## Finding a crystal with a chosen surface energy among films with (001) faces that contain indium

Here we search 10 films with (001) faces that contain indium for a surface energy of 0.29 J/m² within 0.03 J/m². We run PBE calculations in VASP, one candidate after the other.

Earlier calculations provide the mean nearest-neighbour distance for all candidates, listed here.

```
candidate,crystal structure,film,mean nearest-neighbour distance (Å)
YIn2N3(001),Immm,10.0 Å,2.276
ScInO3(001),C2/m,13.3 Å,2.100
NaIn(001),Fd-3m,9.3 Å,3.230
In(001),fcc,14.4 Å,3.346
In2Ni3Bi2(001),C2/m,10.4 Å,2.601
InCuAu(001),Cmcm,11.3 Å,2.760
In2AuSn2(001),C2/m,12.7 Å,2.975
Ga2In3Te3Se2(001),C2/m,13.5 Å,2.758
LaInO3(001),Pnma,8.7 Å,2.199
SrIn2Pt(001),Cmcm,12.0 Å,2.886
```

Earlier results for films with (001) faces that contain indium suggest a trend: a larger mean nearest-neighbour distance usually comes with a lower surface energy. The choice of candidates follows this trend.

Our first calculation is for ScInO3(001), with a result of 0.71 J/m². Since we are above the target, we move to a larger mean nearest-neighbour distance. The candidate is In2Ni3Bi2(001) (2.601 Å), and it gives 0.68 J/m². That is too high, so we turn to a crystal with a larger mean nearest-neighbour distance: SrIn2Pt(001), with 2.886 Å. It gives 0.79 J/m². The result for SrIn2Pt(001) moved away from the target, against the rule of thumb. So mean nearest-neighbour distance is not all that counts, and we carry on with the search. To bring the result down, we pick a crystal with a larger mean nearest-neighbour distance, namely NaIn(001) at 3.230 Å. The calculation gives 0.42 J/m². Too high. We therefore choose In(001), with a larger mean nearest-neighbour distance of 3.346 Å, and obtain 0.31 J/m². This crystal meets the target of 0.29 J/m² within the tolerance, so it is the one we were looking for. The search took five runs.